The question was which of these 11 aluminium-doped crystals reaches a substitution energy of 1.850 eV, give or take 0.100 eV. I worked through them one by one with LDA in the unnamed code. I already had the change in volume per atom of every candidate from previous calculations, listed below.

```
candidate  crystal structure                      defect  change in volume (%)
VZn3              Cu3Au type  Al-doped, cell of 32 atoms                   0.3
Si3SnC4                P-43m  Al-doped, cell of 64 atoms                  -0.9
MnPt3             Cu3Au type  Al-doped, cell of 32 atoms                   0.0
Co2B                  I4/mcm  Al-doped, cell of 24 atoms                   4.5
FeCoNi2B4                 Pm  Al-doped, cell of 32 atoms                   1.7
Si7Ge3                    Cm  Al-doped, cell of 30 atoms                   0.9
Mg5CdTe6                  C2  Al-doped, cell of 36 atoms                  -0.3
Si3Ge3N8                Imm2  Al-doped, cell of 28 atoms                   0.2
Cd2SnO4                 Pbam  Al-doped, cell of 28 atoms                  -2.9
SiSn                      Cm  Al-doped, cell of 32 atoms                   0.3
PtSn2               fluorite  Al-doped, cell of 24 atoms                  -1.9
```

For aluminium-doped crystals, previous results suggest that a larger change in volume per atom tends to mean a higher substitution energy, and I picked candidates accordingly. For Al-doped Si7Ge3, my first calculation, I got 0.775 eV. As the last result was too low, the search moved to a larger change in volume per atom and took Al-doped FeCoNi2B4 (1.7 %), giving 1.859 eV. So this one fits, and I did not need to look further.